**Screening point defects in crystals that contain sulfur for a wanted change in volume per atom**

Using MACE 0.3.16 with MACE-MPA-0+D3(BJ), candidates among 16 point defects in crystals that contain sulfur are calculated one by one until one has a change in volume per atom of 0.906 %, within 0.200 %.

Listed here: distance to the site's neighbours for every candidate, taken from earlier calculations.

| candidate | crystal structure | defect | mean distance to neighbours (Å) |
|---|---|---|---|
| MoSeS | P-6m2 | 25% N | 2.0385 |
| ZrHfSe3S3 | Pm | O-doped, cell of 32 atoms | 2.5443 |
| Zn3CdS4 | P3m1 | Ga-doped, cell of 32 atoms | 2.2984 |
| Sn4SeS7 | Pm | As-doped, cell of 24 atoms | 2.6882 |
| Pd3P2S8 | P-3m1 | As-doped, cell of 26 atoms | 2.2478 |
| CdS | zinc blende | 6.25% I | 2.9809 |
| W4Te3S5 | Cm | Ta-doped, cell of 24 atoms | 2.5035 |
| SnSeS | P3m1 | Sb-doped, cell of 24 atoms | 2.6591 |
| GaInSeS | P-6m2 | Cl-doped, cell of 32 atoms | 2.5189 |
| GeS2 | P4_2/nmc | Sn-doped, cell of 24 atoms | 2.4141 |
| MoTeS | P3m1 | P-doped, cell of 36 atoms | 2.4351 |
| Hf2SeS3 | P3m1 | In-doped, cell of 24 atoms | 2.6229 |
| Al8Se7S | Pm | I-doped, cell of 32 atoms | 2.7557 |
| In8Te3Se3S2 | P3m1 | 12.5% Si | 2.4936 |
| ZrSnS4 | P-3m1 | Ti-doped, cell of 24 atoms | 2.4582 |
| Mo2Se3S | P3m1 | Sb-doped, cell of 24 atoms | 2.7375 |

For point defects in crystals that contain sulfur, earlier results link a larger distance to the site's neighbours with a larger change in volume per atom in most cases. Candidates are picked with this in mind. For Cl-doped GaInSeS, taken first, the change in volume per atom is -0.632 %. The result lies below the target. The next candidate therefore has a larger distance to the site's neighbours: Sb-doped Mo2Se3S, at 2.7375 Å, which gives 0.471 %. Drawing a straight line through the two latest points gives a distance to the site's neighbours of roughly 2.8237 Å. I-doped Al8Se7S, with 2.7557 Å, is nearest and yields 0.909 %. Close enough to 0.906 %, so this crystal is the answer. Stopped after three runs.